At which strain along [001] under uniaxial stress does the uniaxial stress of TiO2 (rutile) reach 5.857 GPa, within 0.600 GPa? I answered this with PBEsol calculations in the unnamed plane-wave code. Runs are possible at -1.5, -0.75, +0.75 and +1.5 % and at no other settings.

The first run, at +0.75 %, gives 2.849 GPa. The result so far is too low. Since more stretching needs more tensile stress, I moved to +1.5 %, which gives 5.562 GPa. The target of 5.857 GPa is met within the tolerance, and the search stops.